At which biaxial strain in the (110) plane does the in-plane stress of Sr2ZrTiO6 (I4/m) reach 4.9 GPa, within 1.0 GPa? We answer this with rigid-ion Morse calculations in LAMMPS. The available settings are -3, -1.5, +1.5 and +3 %. No other settings can be run.

We start at -3 %. The result is -11.1 GPa.

The current result is too low. It is known that more stretching needs more tensile stress. This points to -1.5 %, which gives -5.1 GPa.

A linear estimate from the last two runs puts the target near +1.0 %. We run at +1.5 %, the closest setting, and get 4.3 GPa.

That is close enough to 4.9 GPa. No further runs are needed.